Find the thickness of a film with (11-20) faces for which the band gap of BeCdTeSe (P3m1) equals 2.11 eV, within 0.02 eV. The calculations use PBE+D3(BJ) and run in SIESTA 5.4.2. Structure relaxation was done earlier, with PBE. The runs can be done at 6.2, 8.3, 10.4 and 12.5 Å. No other settings are possible.

The first setting is 12.5 Å. The value there is 1.72 eV.

Step 2. The value from the first run is too low. That run used an end setting, so all remaining settings lie on one side of it. We take 8.3 Å next. The result is 2.01 eV.

This is closer, but the target is not yet reached. We go further, to 6.2 Å. There we get 2.10 eV.

That is within the tolerance, and no further run is needed.